The question was which of 11 crystals of 5 elements reaches a longitudinal speed of sound of 3.8 km/s within 0.1 km/s, and we answered it by calculating one candidate at a time with MACE-MPA-0 in MACE. The table below lists the volume per atom of each candidate, as known from earlier calculations.

<table>
<tr><th>candidate</th><th>structure</th><th>volume per atom (Å³)</th></tr>
<tr><td>HfTiMo2CN3</td><td>P3m1</td><td>10.7</td></tr>
<tr><td>BaZrAl4Si3Ge</td><td>Pm</td><td>21.2</td></tr>
<tr><td>CaCu2GeSe2S2</td><td>C2</td><td>22.4</td></tr>
<tr><td>La2Sc8AlInN12</td><td>C2/m</td><td>12.6</td></tr>
<tr><td>ZnCdSiGeO6</td><td>Pc</td><td>9.7</td></tr>
<tr><td>In2Co3Cu3Ag3Pd</td><td>P3m1</td><td>16.7</td></tr>
<tr><td>LuYTaNbO8</td><td>P2</td><td>12.4</td></tr>
<tr><td>Sc4HfSi2GeO14</td><td>Cm</td><td>12.8</td></tr>
<tr><td>MgZnCd2Hg2Te6</td><td>C2</td><td>35.3</td></tr>
<tr><td>Y2Sc2AlInAs6</td><td>P2/m</td><td>22.4</td></tr>
<tr><td>ScInSiSnO7</td><td>P1</td><td>13.5</td></tr>
</table>

For crystals of 5 elements, earlier results show a lower longitudinal speed of sound mostly where the volume per atom is larger, so this trend guides the search. The search began with BaZrAl4Si3Ge, with a result of 5.4 km/s. Too high, so a larger volume per atom was needed next. CaCu2GeSe2S2, with a volume per atom of 22.4 Å³, yields 3.8 km/s. The target, 3.8 km/s, is thus matched within the tolerance, and the search ends with this crystal after two runs.